# Which of the films with (11-20) faces has the wanted ionisation energy

We search 14 films with (11-20) faces for an ionisation energy of 4.8 eV, with a tolerance of 0.1 eV. Candidates are calculated one by one using PBE in CP2K. These calculations start from structures relaxed with PBEsol.

Previous calculations provide the band gap of each candidate. The table lists them.

```json
[
  {"candidate": "AlGaIn2N4(11-20)", "crystal structure": "R3m", "film": "5.0 Å", "band gap (eV)": 0.550},
  {"candidate": "ScAgS2(11-20)", "crystal structure": "R3m", "film": "3.7 Å", "band gap (eV)": 1.999},
  {"candidate": "SiGe3(11-20)", "crystal structure": "P3m1", "film": "9.9 Å, H-capped", "band gap (eV)": 1.175},
  {"candidate": "CdPbSeS(11-20)", "crystal structure": "R3m", "film": "8.3 Å", "band gap (eV)": 1.696},
  {"candidate": "GaIn4SbAs4(11-20)", "crystal structure": "R3m", "film": "6.5 Å", "band gap (eV)": 0.317},
  {"candidate": "YAlO3(11-20)", "crystal structure": "R-3c", "film": "5.3 Å", "band gap (eV)": 4.090},
  {"candidate": "ZrSiC2(11-20)", "crystal structure": "P6_3mc", "film": "6.7 Å", "band gap (eV)": 0.827},
  {"candidate": "Y2SeC(11-20)", "crystal structure": "–", "film": "7 Å, Se at the surface", "band gap (eV)": 0.780},
  {"candidate": "In2AsP(11-20)", "crystal structure": "R3m", "film": "6.3 Å", "band gap (eV)": 0.504},
  {"candidate": "Al3Ga2Sb2As3(11-20)", "crystal structure": "R3m", "film": "4.2 Å", "band gap (eV)": 1.527},
  {"candidate": "ZnCdHgS3(11-20)", "crystal structure": "P3m1", "film": "4.0 Å", "band gap (eV)": 1.989},
  {"candidate": "Mg3ZnO4(11-20)", "crystal structure": "R-3m", "film": "4.5 Å", "band gap (eV)": 0.604},
  {"candidate": "Zn2TeS(11-20)", "crystal structure": "P3m1", "film": "8.1 Å", "band gap (eV)": 2.014},
  {"candidate": "AlBP2(11-20)", "crystal structure": "R3m", "film": "7.0 Å", "band gap (eV)": 0.824}
]
```

For films with (11-20) faces, earlier results link a larger band gap to a higher ionisation energy in most cases. The choice of candidates follows this rule. For In2AsP(11-20), the first candidate, the calculation gives 5.1 eV. This is too high, so the next candidate has a smaller band gap: GaIn4SbAs4(11-20), with 0.317 eV. It gives 4.8 eV. The result matches the target of 4.8 eV, so this is the crystal sought. The search ends after two runs.